**Selection of a crystal with a target effective electron mass from crystals of space group P-62m**

An effective electron mass of 0.32 mₑ, within 0.02 mₑ, was sought among 11 crystals of space group P-62m by calculating one candidate at a time with PBE in VASP.

The following table gives the band gap of the candidates, taken from earlier calculations.

| candidate | band gap (eV) |
|---|---|
| CaBPF10 | 7.2 |
| Rb5AgSe3 | 0.9 |
| Cs5AgSe3 | 0.9 |
| K5AgS3 | 1.1 |
| Ba2NaLiSb2 | 0.7 |
| Ba2NaLiAs2 | 0.7 |
| Rb5NaSe3 | 1.1 |
| PbBPF10 | 5.9 |
| SrBPF10 | 7.3 |
| Lu3CuTe2S3 | 1.5 |
| BaLiBi | 0.5 |

Earlier results for crystals of space group P-62m show that those with a larger band gap mostly have a larger effective electron mass. This relation was used to guide the choice of candidates. First, CaBPF10 was calculated, yielding an effective electron mass of 0.78 mₑ. A crystal with a smaller band gap was needed after this high value, and K5AgS3, at 1.1 eV, was calculated, giving 0.32 mₑ. This crystal is thus the one that was looked for, and no further candidates were calculated.